A survey of crystals of space group R3m for a prescribed density

Among 11 crystals of space group R3m, a crystal is sought with a density of 4.46 g/cm³, within a tolerance of 0.10 g/cm³. The density of each candidate is calculated in turn with LDA, using SIESTA 5.4.2.

Each candidate is listed below with its mean atomic mass, which does not need to be calculated.

| candidate | mean atomic mass (u) |
|---|---|
| MgZn2Ga2O6 | 35.50 |
| TiTaCN | 63.71 |
| BeSnAs2 | 69.39 |
| NbSi4Ge4C | 50.78 |
| Na2Li2TeSe | 44.41 |
| AlGaTl2Te2Se2 | 114.83 |
| Zn2SeS | 60.45 |
| AlInSbN | 69.39 |
| CaSiGe | 46.93 |
| SrZrO2 | 52.71 |
| BePbTeS | 93.97 |

Among crystals of space group R3m, a higher mean atomic mass has in earlier results mostly gone together with a higher density. The search draws on this tendency.

For SrZrO2, the first candidate, the calculation yields 4.82 g/cm³. This result is too high, so a crystal with a lower mean atomic mass is taken next: CaSiGe, with a mean atomic mass of 46.93 u. It gives 3.54 g/cm³. A linear estimate from the last two results suggests a mean atomic mass of roughly 51.08 u. Among the candidates left, NbSi4Ge4C (50.78 u) is nearest, and its calculation yields 4.45 g/cm³. Accordingly, this is the crystal that was looked for, and no further candidates need be examined.